Target ionisation energy among films that contain aluminium

Which of 15 films that contain aluminium has an ionisation energy of 5.25 eV, within 0.05 eV? The ionisation energy is calculated with HSE06 in VASP, one candidate at a time. Structures had been relaxed with PBE before these calculations. Earlier calculations provide the band gap of every candidate, listed below.

| candidate | crystal structure | film | band gap (eV) |
|---|---|---|---|
| Al4TeSeC2(11-20) | – | 7 Å, Se at the surface | 1.651 |
| InAlSb2(11-20) | P3m1 | 9.1 Å | 1.590 |
| Al4TeC2S(11-20) | – | 7 Å, S at the surface | 1.820 |
| ScAlGaN3(010) | Imm2 | 4.4 Å | 2.919 |
| InAlN2(11-20) | P3m1 | 10.0 Å | 2.009 |
| AlInBiSb(11-20) | R3m | 4.6 Å | 1.577 |
| AlAs(11-20) | wurtzite | 4.0 Å | 2.745 |
| AlInAsP(11-20) | R3m | 10.3 Å | 1.516 |
| Al3PN2(110) | Cmc2_1 | 15.1 Å | 3.331 |
| Al2SbP(110) | – | 8 Å, Sb at the surface | 0.764 |
| AlCuS2(110) | I-42d | 9.4 Å | 2.579 |
| AlGaCu2O4(11-20) | P-3m1 | 7.4 Å | 2.295 |
| AlGaIn2Sb4(010) | Cm | 11.4 Å | 1.177 |
| Al2CS(11-20) | R3m | 10.4 Å | 1.714 |
| Al3AsP2(11-20) | P3m1 | 9.9 Å | 1.603 |

For films that contain aluminium, earlier results link a larger band gap mostly to a higher ionisation energy. The search uses this to choose candidates. The search starts with Al3AsP2(11-20), whose ionisation energy comes out as 6.04 eV. Too high, hence a smaller band gap. Al2SbP(110), at 0.764 eV, gives 4.80 eV. A straight line through the last two points calls for a band gap of about 1.068 eV. AlGaIn2Sb4(010), whose band gap is 1.177 eV, comes nearest and gives 5.02 eV. By a straight line through the last two results, the target lies at a band gap of about 1.609 eV. InAlSb2(11-20) (1.590 eV) is nearest and yields 5.27 eV. The value falls inside the tolerance, so the search stops with this crystal.